**Tuning the minimum optical phonon frequency of TiAl (P4/mmm) by biaxial strain in the (100) plane**

Question: at which biaxial strain in the (100) plane does the minimum optical phonon frequency of TiAl (P4/mmm) reach 261 cm⁻¹, within 2 cm⁻¹? Calculations with PBEsol in VASP 6.6.1 answer it. The calculations can be done at -2.4, -1.2, 0, +1.2 and +2.4 % and at no other setting.

The search begins at 0 %, with a result of 272 cm⁻¹. Too high. A single run cannot tell which way to go. The next run is at +1.2 %: 261 cm⁻¹. The tolerance is met. The search stops here.